**Tuning the minimum direct gap of GeO2 (rutile) by pressure**

Goal: a minimum direct gap of 1.74 eV for GeO2 (rutile), within 0.03 eV, by choice of pressure. The runs are done with PBEsol in VASP. The calculations can be set up for the following settings and no others: 0, 4, 8 and 12 GPa.

We start at 0 GPa and obtain 1.56 eV. The first result, taken at an end of the range, was too low. This leaves only one direction open. Running with 4 GPa gives 1.76 eV. This meets the target of 1.74 eV within the tolerance, and the search stops. An interpolation between the runs places exactly 1.74 eV at about 3.60 GPa.